The task is to find the pressure at which LuYAl2O6 (R32) has a density of 6.737 g/cm³, to within 0.010 g/cm³. The density is calculated with PBE in VASP. The available settings are 0, 1.5, 3 and 6 GPa, and no other values can be run.

A first run is made at 0 GPa, and it gives 6.685 g/cm³.

The value so far is too low. Since pressure raises the density, the next setting to try is 1.5 GPa, which gives 6.737 g/cm³. No more runs are needed, since this result is within the tolerance of the target.